The task is to find the pressure at which GaIn2Se2S2 (P3m1) has a mean nearest-neighbour distance of 2.41 Å, allowing a deviation of 0.01 Å. To do so, we perform calculations with LDA in CP2K. It should be kept in mind that runs are possible at 0, 2, 4 and 8 GPa and at no other settings.

The first run, at 0 GPa, gives 2.48 Å. The value so far is too high. We know that pressure usually brings the atoms closer together, so the next setting to try is 2 GPa. It gives 2.46 Å. The last two runs define a straight line, which crosses the target at approximately 7.0 GPa. At the nearest available setting, 8 GPa, we obtain 2.41 Å. The result meets the target of 2.41 Å within the tolerance, and no further runs are needed.